### Screening of crystals of three elements by band gap

The question addressed was which of 11 crystals of three elements would have a band gap of 3.1 eV with a tolerance of 0.2 eV. Calculations with HSE06 in the unnamed code were performed on one candidate at a time. These calculations were performed on structures relaxed in advance with PBEsol.

The following table gives the mean atomic mass of each candidate, which was known before the search began.

```
candidate  structure  mean atomic mass (u)
GaSb3P4           Cm                    70
CrMo3N4        P-6m2                    49
HfWO5         Pmn2_1                    63
TiSi3O8         P3m1                    22
BaMn2Pb2      I4/mmm                   132
ZrSn2N4           Pm                    55
Si5SnC6           Pm                    28
Cs4P2S5           Cm                    69
YScO3            R3c                    36
TaNbTe8         P422                   129
InAgO2          R-3m                    64
```

The choice of candidates was guided by earlier results for crystals of three elements, in which the band gap was mostly smaller where the mean atomic mass was higher. The search began with TiSi3O8, which gave a band gap of 6.1 eV. To lower the result, a candidate with a higher mean atomic mass was selected, namely Cs4P2S5 (69 u). It gave 3.0 eV. With this result the search was complete, as the crystal met the target.